This search finds the biaxial strain in the (001) plane that brings the volume per atom of RuSb2 (Pnnm) to 20.49 Å³, with a tolerance of 0.06 Å³. All runs were done with PET-OMat-S+D3(BJ) in UPET. For this question, the choice is limited to -2, -1, 0, +1 and +2 %, since those are the only settings at which runs are possible.

We start at +2 %. This gives 21.67 Å³. At this point the result is too high. It is known that stretching a crystal usually gives it more volume. Following that, the next run uses 0 %, and the value there is 21.06 Å³. The last two runs suggest, by a straight line, a setting of about -1.9 %. At -2 %, the closest available, the result is 20.45 Å³. This is acceptably close to the target of 20.49 Å³, so the search is complete.